This page records a search among 12 crystals of space group Pmm2 for an estimated Vickers hardness of 3.6 GPa (tolerance 0.1 GPa). Each candidate was calculated individually with PET-MAD-S 1.6 as implemented in UPET 0.3.1.

The table below gives, for each candidate, the bulk modulus obtained in earlier calculations.

| candidate | bulk modulus (GPa) |
|---|---|
| AlGaAsN | 107 |
| In4As3P | 58 |
| GaInSbP | 55 |
| Al3GaSb2As2 | 58 |
| GaIn3Sb3P | 48 |
| Al3InSb2AsP | 58 |
| AlGa3SbAs3 | 61 |
| AlGaIn2Sb4 | 45 |
| AlGa3Sb2As2 | 57 |
| Al4SbAsP2 | 67 |
| AlGaIn2SbAs3 | 57 |
| SiGeSn2 | 54 |

Among crystals of space group Pmm2, a higher bulk modulus has in earlier results mostly gone together with a higher estimated Vickers hardness, and the search makes use of this.

The search begins with Al4SbAsP2, which gives 5.9 GPa. As the result exceeds the target, the search moves to a lower bulk modulus. The next candidate, AlGaIn2Sb4 (45 GPa), yields 3.5 GPa. The result falls within the tolerance, so this crystal is the one that was looked for, and the search ends after two runs.